To find which of 10 crystals of space group C222 comes within 0.010 eV/atom of a formation energy of -0.596 eV/atom, I ran PBEsol in the unnamed code for one candidate at a time.

Below is the mean atomic mass of each candidate, which is already known.

<table>
<tr><th>candidate</th><th>mean atomic mass (u)</th></tr>
<tr><td>Ti2NbVGe8</td><td>68.4</td></tr>
<tr><td>NiAuSn8</td><td>120.5</td></tr>
<tr><td>NbV2Si6</td><td>40.4</td></tr>
<tr><td>Na4AuPd3Pb4</td><td>119.7</td></tr>
<tr><td>WMo2Si6</td><td>60.5</td></tr>
<tr><td>HfSn3O8</td><td>55.2</td></tr>
<tr><td>TiTaSi3Ge</td><td>64.3</td></tr>
<tr><td>Ta2NbSi2Ge4</td><td>89.1</td></tr>
<tr><td>Al5InP6</td><td>36.3</td></tr>
<tr><td>Al5InAs6</td><td>58.3</td></tr>
</table>

For crystals of space group C222, earlier results show a higher formation energy mostly in those with a higher mean atomic mass. The search follows this.

The first candidate is NiAuSn8, with a formation energy of -0.149 eV/atom. The result is above the target, so I took Na4AuPd3Pb4, with a lower mean atomic mass of 119.7 u. It gives -0.265 eV/atom. That is too high, so the next candidate has a lower mean atomic mass: Ta2NbSi2Ge4, at 89.1 u. It gives -0.430 eV/atom. A straight line through the last two results puts the target at a mean atomic mass of about 58.3 u. Of those left, Al5InAs6 comes nearest (58.3 u), and it gives -0.393 eV/atom. Against the rule of thumb, Al5InAs6 moved the value away from the target. The mean atomic mass evidently does not decide alone. I continued from there. Since the value is too high, the next choice is NbV2Si6, whose mean atomic mass is lower at 40.4 u. The result is -0.592 eV/atom. That meets the target of -0.596 eV/atom, and the search stops after five runs.